The question is which strain along [100] under uniaxial stress gives BaSr2Ru3O9 (P4/mmm) a mean nearest-neighbour distance of 2.142 Å, within a tolerance of 0.001 Å. Each step is a calculation with MACE-MPA-0, carried out in MACE. Because runs can only be performed at -3, -2, -1 and 0 %, the question comes down to choosing among these settings.

Starting at 0 %, the calculation returns 2.157 Å. It is known that stretching a crystal usually moves its atoms apart. Since the value found so far is too high, the search shifts accordingly to -1 %, where the result is 2.156 Å. Heading the right way but not yet far enough, the search pushes on to -3 %, where the result is 2.142 Å. That is within the tolerance, so the search ends there, after three runs.